Calculations with PBEsol in VASP are made, candidate by candidate, to find which of 12 crystals of space group P-4m2 reaches a longitudinal speed of sound of 3.488 km/s within 0.100 km/s. The table below lists the mean nearest-neighbour distance of each candidate, taken from earlier calculations.

```
candidate  mean nearest-neighbour distance (Å)
ZnCd3Te4                                2.7488
AlTlSb2                                 2.7339
GaInP2                                  2.4165
GaInN2                                  2.0142
Ga2AsN                                  2.1343
GaInAs2                                 2.5138
Ge2SnPb                                 2.6784
Ge3C                                    2.1592
CsKMgSe2                                2.9773
GaIn2As2P                               2.5147
SiGe2Sn                                 2.4806
Al3CuP2S2                               2.3127
```

A trend is known from earlier results for crystals of space group P-4m2: a larger mean nearest-neighbour distance mostly goes with a lower longitudinal speed of sound. It is applied here to guide the choice.

Calculation of the first candidate, GaIn2As2P, yields 4.477 km/s. A larger mean nearest-neighbour distance is sought because the last value is too high. The candidate ZnCd3Te4 (2.7488 Å) is taken and gives 3.345 km/s. A straight line through the last two results puts the target at a mean nearest-neighbour distance of about 2.7192 Å. Of the remaining candidates, AlTlSb2 comes nearest (2.7339 Å) and gives 3.419 km/s. The target of 3.488 km/s is met, so this is the crystal that was looked for.